Progress on finding the share of As replaced by P that gives K5AuAs2 (P6_3/mmc) the wanted mean nearest-neighbour distance

Using PBEsol in GPAW, we searched for the share of As replaced by P that brings the mean nearest-neighbour distance of K5AuAs2 (P6_3/mmc) to 2.961 Å, with a tolerance of 0.004 Å. Only the settings 0, 25, 50, 75 and 100 % were available for runs, and no values between them have been computed.

The search opened with a run at 100 %, which gave 2.906 Å. Since the first result was too low and had come from a setting at the edge of the range, every remaining candidate lay on a single side of it. The search moved to 50 %, and this run gave 2.939 Å. From a linear estimate based on the last two runs we expected the target at about 17 %, so we ran at 25 %, the closest setting available, and obtained 2.961 Å. The result matches the target of 2.961 Å within the tolerance, and with three runs made the search was finished.